It is asked which of 10 crystals of space group I4/mmm that contain indium has a density of states near the Fermi level of 0.44 states/eV per atom, within 0.01 states/eV per atom. The density of states near the Fermi level is calculated with PBE in FLEUR for one candidate at a time. Relaxation of the crystal structures had been carried out with PBEsol before the present calculations were made. The following table gives the mean atomic mass of the candidates, which is available before any calculation is made.

```
candidate  mean atomic mass (u)
InCd2PO2                     67
In2TeO2                      78
In                          115
In2Se                       103
YSc2InAs4                    74
InPb2                       176
Mg2InPO2                     38
InHg2                       172
AlIn3                        93
InCd2SbO2                    82
```

The selection makes use of the observation, from earlier results for crystals of space group I4/mmm that contain indium, that a higher mean atomic mass is mostly accompanied by a higher density of states near the Fermi level.

The calculation is first performed for Mg2InPO2, yielding a density of states near the Fermi level of 0.12 states/eV per atom.

Since the value falls short of the target, a candidate with a higher mean atomic mass is chosen, namely In (115 u). The calculation yields 0.44 states/eV per atom.

With this, the crystal that was sought has been found.